### Tuning the mean nearest-neighbour distance of Sr2TiNbO6 (P4/mmm) through the strain along [001] under uniaxial stress

At which strain along [001] under uniaxial stress does the mean nearest-neighbour distance of Sr2TiNbO6 (P4/mmm) come to 2.1379 Å, within 0.0010 Å? Calculations with PET-MAD-S 1.6 in UPET 0.3.1 answer this. Results are available for -2.4, -1.2, 0, +1.2 and +2.4 %, and nowhere in between.

The first run, at 0 %, gives 2.1313 Å.

The value so far is too low. Since stretching a crystal usually moves its atoms apart, the next run uses +1.2 %, which gives 2.1373 Å. That result is close enough to 2.1379 Å, and the search stops after two runs.